Biaxial strain in the (010) plane required for a target mean nearest-neighbour distance in HfTi2N3 (C2/m)

Calculations with PBEsol, carried out in VASP 6.6.1, were used to determine the biaxial strain in the (010) plane at which the mean nearest-neighbour distance of HfTi2N3 (C2/m) equals 2.089 Å within 0.002 Å. The search is restricted to the computed settings, namely -1, -0.5, 0, +0.5 and +1 %.

Starting at +1 %, the value obtained is 2.114 Å. As stretching a crystal usually moves its atoms apart, and the value obtained so far was too high, the search continued with 0 %. The result was 2.103 Å. A straight line through the last two runs reaches the target at about -1.27 %. The nearest available setting is -1 %, which gives 2.085 Å. With the target enclosed by the runs at -1 % and 0 %, the next calculation is at -0.5 %, which gives 2.095 Å. The closest result, 2.085 Å, was obtained with -1 %, but it is not within the tolerance. Neither is the result of the neighbouring setting. The two settings, -1 % and -0.5 %, give values on either side of 2.089 Å, and a linear estimate places the target at approximately -0.80 %.